Using SevenNet-l3i5 in SevenNet, we calculate the lattice parameter a of CdTe (zinc blende) at several values of the pressure until it reaches 6.52 Å, within 0.01 Å. Here the available settings are 0, 1, 2 and 4 GPa, and results exist for no others.

A first calculation at 0 GPa yields 6.63 Å. As the value we have is too high, we use the fact that pressure usually shortens the lattice parameters to decide where to go next. This points to 1 GPa, for which the calculation gives 6.57 Å. A straight line through the last two runs reaches the target at about 1.8 GPa. The nearest available setting is 2 GPa, which gives 6.52 Å. With this result inside the tolerance, the search is finished.